The task is to find the biaxial strain in the (001) plane that brings the volume per atom of Hf2NiCu (Amm2) to 16.855 Å³, within 0.010 Å³. Each run is a calculation with SevenNet-0 in SevenNet 0.13.0. Runs are possible only at the settings -1, -0.5, 0, +0.5 and +1 %.

Step 1: run at -0.5 %. The value is 16.688 Å³. We have a value that is too low. It is known that stretching a crystal usually gives it more volume. That points the search toward 0 %. With 0 % we obtain 16.747 Å³. The linear estimate is +0.92 %. Of the available settings, +1 % is nearest. It yields 16.853 Å³. The tolerance is met. The search took three runs.